### Search over biaxial strain in the (001) plane for a chosen volume per atom in SiGe3Sn2N8 (Cm)

The aim is to find the biaxial strain in the (001) plane at which the volume per atom of SiGe3Sn2N8 (Cm) reaches 10.96 Å³, to within 0.02 Å³. The volume per atom is calculated with PBEsol in the unnamed plane-wave code. Calculations are available only at the following settings: 0, +0.5, +1 and +1.5 %.

The first setting tried is 0 %, and the value there is 10.76 Å³. It is known that stretching a crystal usually gives it more volume. With the current value too low, the next run therefore uses +1 % and returns 10.93 Å³.

Continuing in the same direction, the next run is made at +1.5 %, and gives 11.02 Å³. The search ends without a suitable setting. The target of 10.96 Å³ lies between the results for the adjacent settings +1 % and +1.5 %, yet both fall outside the tolerance. The closer of the two is +1 %, with 10.93 Å³. A straight line between them reaches the target at roughly +1.17 %.

The following table gives each of these runs in turn, in the order in which they were carried out.

```
strain (%)  volume per atom (Å³)
0                          10.76
1                          10.93
1.5                        11.02
```